Finding the biaxial strain in the (10-10) plane that gives MgCd2S3 (P6_3mc) a desired strain normal to the plane

For MgCd2S3 (P6_3mc), the biaxial strain in the (10-10) plane is sought at which its strain normal to the plane comes to 1.0 %, within 0.2 %, by means of PBE calculations performed with VASP. Calculations are available only at -2, -1, +1 and +2 %, so the answer can be given only in terms of these settings.

A first calculation at −2 % gives a value of 2.1 %. The present value is too high. Given that a crystal that is stretched in a plane usually gets thinner across it, the appropriate step is towards −1 %, and the run at that setting returned 1.1 %. Since this agrees with the target of 1.0 % within the tolerance, no further runs are needed.